The question here is which of 10 crystals of space group P4/mmm has a formation energy of −1.737 eV/atom, within 0.080 eV/atom. The formation energy is calculated for one candidate at a time with r2SCAN+rVV10 in VASP.

The following table gives the known mean atomic mass of every candidate.

| candidate | mean atomic mass (u) |
|---|---|
| Sn2TeSe | 111 |
| LaMgNO | 48 |
| YPbPS | 90 |
| NbVMo2 | 84 |
| MgSnSe2 | 75 |
| SrMgSe2 | 67 |
| BiSb | 165 |
| Ba2TiSnO6 | 54 |
| NaSn2BiO6 | 57 |
| NaScSn2O6 | 40 |

Within crystals of space group P4/mmm, earlier results show that the formation energy is mostly higher where the mean atomic mass is higher. This tendency guides the selection. With Ba2TiSnO6 as the first candidate, the result is −3.062 eV/atom. The result is too low, so the next candidate should have a higher mean atomic mass: Sn2TeSe, at 111 u, which gives −0.333 eV/atom. Drawing a straight line through the last two results places the target near a mean atomic mass of 82 u. The closest remaining candidate is NbVMo2, with 84 u, which yields −0.071 eV/atom. The result for NbVMo2 moved away from the target, against the rule of thumb, so mean atomic mass is not all that counts. The search continues. Since the value is too high, a crystal with a lower mean atomic mass is chosen next. This is SrMgSe2, with 67 u, and it gives −1.752 eV/atom. With this result inside the tolerance, the search among crystals ends after four runs.